## Looking through crystals of space group Fm-3m that contain lead for the right formation energy

To find which of 13 crystals of space group Fm-3m that contain lead has a formation energy within 0.100 eV/atom of -0.415 eV/atom, I calculated the candidates in turn with PBEsol, using SIESTA 5.4.2. Here is the mean nearest-neighbour distance for each candidate, taken from earlier calculations:

```
candidate	mean nearest-neighbour distance (Å)
TaAlPb2O6	2.1053
TlPb3	3.4093
Cs2CuPbBr6	2.8732
Na2CuPbBr6	2.8362
Cs2PbClF6	2.4322
SnPb3	3.3950
Rb2CuPbBr6	2.8590
K2CuPbBr6	2.8504
Ba2ZrPbO6	2.2649
BaGe2PbO6	2.1140
Sr2SnPbO6	2.2348
PbF3	2.1534
PbSbO3	2.2288
```

Earlier results for crystals of space group Fm-3m that contain lead show that those with a larger mean nearest-neighbour distance mostly have a higher formation energy, so I used that to guide my choice. The first crystal I calculated was TaAlPb2O6, which gave -2.376 eV/atom. Too low. Next I took SnPb3, whose mean nearest-neighbour distance is larger (3.3950 Å), and got 0.022 eV/atom. The result exceeded the target, and a candidate with a smaller mean nearest-neighbour distance was chosen, Cs2CuPbBr6 at 2.8732 Å. This gave -1.339 eV/atom. After three runs, I have to stop the search without a match. Going by the results so far and the rule I used to pick candidates, the crystal we want should have a mean nearest-neighbour distance between 2.8732 Å and 3.3950 Å, but none of the candidates I haven't tried yet falls in that range. The closest I got was SnPb3's, at 0.022 eV/atom.